We search 14 crystals that contain indium for a minimum direct gap of 1.270 eV, allowing 0.070 eV. One candidate at a time is calculated with AM05 in Quantum ESPRESSO. The crystal structures had been relaxed with PBEsol before these calculations. Known values of the mean atomic mass for the candidates are listed here.

| candidate | mean atomic mass (u) |
|---|---|
| AlIn3As2P2 (Cm) | 72.9 |
| GaInB2N4 (P2/m) | 32.8 |
| Sc3In5N8 (Cmm2) | 51.3 |
| ScAlInN3 (P3m1) | 38.1 |
| Sc2InN3 (P-3m1) | 41.1 |
| InGaZnO4 (R3m) | 44.8 |
| Al2GaInN4 (P4/mmm) | 36.8 |
| InTlS2 (P6_3/mmc) | 95.8 |
| YInCu2O4 (P-3m1) | 49.4 |
| Al2GaInN4 (P-42m) | 36.8 |
| Al3InCd2O8 (Cm) | 39.2 |
| In4AsP3 (Cm) | 78.4 |
| ScInCu2O4 (P-3m1) | 43.9 |
| AlGa2InO6 (R3) | 37.7 |

Earlier results for crystals that contain indium show that those with a higher mean atomic mass mostly have a smaller minimum direct gap. This guides the choice of the next candidate.

The calculation for AlIn3As2P2, the first candidate, gives 0.545 eV.

The value falls short of the target. A crystal with a lower mean atomic mass is next, YInCu2O4 with 49.4 u, and it gives 0.866 eV.

Below the target: the next choice is Al3InCd2O8, with a lower mean atomic mass of 39.2 u, giving 1.275 eV.

Its value matches the target of 1.270 eV within the tolerance, so this is the crystal we were looking for.